The question is at which biaxial strain in the (001) plane the density of VPtSiGe (Pm) reaches 9.82 g/cm³, within 0.03 g/cm³. I answered it with PBEsol calculations in GPAW 26.7.0. The runs are limited to -3, -1.5, 0, +1.5 and +3 %.

Starting at 0 %, I got 9.66 g/cm³. Right now the value is too low. Since stretching a crystal usually lowers its density, I moved to -3 %. The value there is 9.96 g/cm³. From the last two runs, a linear estimate gives about -1.6 %. The closest available choice is -1.5 %. The result there is 9.81 g/cm³. This is close enough to 9.82 g/cm³. The search ends after three runs.